Adjusting the pressure to set the lattice parameter a of Rh (fcc)

The search concerned Rh (fcc): at which pressure would its lattice parameter a be 3.7398 Å, within 0.0020 Å? It was carried out with LDA in VASP. Only the settings 0, 4, 8 and 12 GPa were open to calculation.

The search began at 0 GPa, where the value came out at 3.7542 Å. So far the result had been too high. It is known that pressure usually shortens the lattice parameters. The search therefore moved to 4 GPa, and this gave 3.7390 Å. The result at 4 GPa, 3.7390 Å, was close enough to 3.7398 Å, and the search stopped there.